In this section, the pressure was sought at which the lattice parameter a of PbAsO3 (Fm-3m) reached 7.88 Å to within 0.01 Å. The runs were made with PBEsol in GPAW 26.7.0. No settings other than 0, 2, 4 and 8 GPa could be used for the runs.

The first run, at 0 GPa, gave 7.91 Å.

So far the result had been too high. It is known that pressure usually shortens the lattice parameters. The search therefore moved to 4 GPa, and this gave 7.85 Å.

By a linear estimate through the last two points, the target lay at about 2.0 GPa. At 2 GPa, the nearest setting that could be used, the result was 7.88 Å.

The run at 2 GPa, with 7.88 Å, met the target. In all, three runs had been made.